**Screening crystals of space group P4/mmm by volume per atom**

I looked for one of 9 crystals of space group P4/mmm with a volume per atom of 25.532 Å³ within 0.500 Å³, calculating the candidates one by one with PBEsol in GPAW. The table below lists each candidate together with its mean atomic mass, known beforehand.

| candidate | mean atomic mass (u) |
|---|---|
| InAg2Sb | 113.1 |
| Ba3HfTi2O9 | 55.3 |
| CaCdO2 | 46.1 |
| Sr2TiNbO6 | 41.2 |
| TiTaRu2 | 107.7 |
| InSn | 116.8 |
| Na3I2Br | 67.1 |
| ReWO6 | 58.3 |
| CuRu | 82.3 |

Past results for crystals of space group P4/mmm show the mean atomic mass and volume per atom rising together for the most part, with a higher mean atomic mass generally meaning a larger volume per atom. That shaped the order of the search.

I started with InAg2Sb, which came out at 20.734 Å³.

With the result too low, I turned to InSn, which has a higher mean atomic mass (116.8 u), and obtained 25.776 Å³.

This crystal fits the target, so no further candidates needed checking.